The density of 12 crystals that contain silicon is calculated one candidate at a time, with BLYP in VASP 6.6.1, until one comes within 0.2 g/cm³ of 3.7 g/cm³. Known values of the mean atomic mass for all candidates are given in the table.

\begin{tabular}{lrr}
\hline
candidate & structure & mean atomic mass (u) \\
\hline
HfIn4SiO6 & C2 & 63.5 \\
TiSi2 & Fddd & 34.7 \\
Ni3Si & Cu3Au type & 51.0 \\
SiC & wurtzite & 20.0 \\
TaSi2 & P6\_422 & 79.0 \\
TiSi2 & Immm & 34.7 \\
NiSi2 & fluorite & 38.3 \\
NiSi & P2\_13 & 43.4 \\
HfIn4SiO6 & P1 & 63.5 \\
SiO2 & Imma & 20.0 \\
Si3N4 & P-43m & 20.0 \\
MgSi & P4/mmm & 26.2 \\
\hline
\end{tabular}

Among crystals that contain silicon, earlier calculations indicate that those with a higher mean atomic mass generally also have a higher density, and the selection was made on this basis.

The first calculation, for Ni3Si, yields a density of 7.5 g/cm³.

To lower the result, a candidate with a lower mean atomic mass is selected: SiC (20.0 u), giving 3.1 g/cm³.

A linear estimate based on the two most recent results suggests a mean atomic mass near 24.2 u. Calculated next is MgSi, the nearest remaining at 26.2 u, giving 2.3 g/cm³.

The result for MgSi moved away from the target, contrary to the rule of thumb, so the mean atomic mass does not alone determine the outcome. The search continues. Since the result is too low, NiSi2 is chosen next for its higher mean atomic mass of 38.3 u. Its calculated value is 4.5 g/cm³.

This result is too high, so a crystal with a lower mean atomic mass is taken next: TiSi2 (Fddd), with 34.7 u. It gives 3.8 g/cm³.

As the result lies within the tolerance, the search ended with this crystal.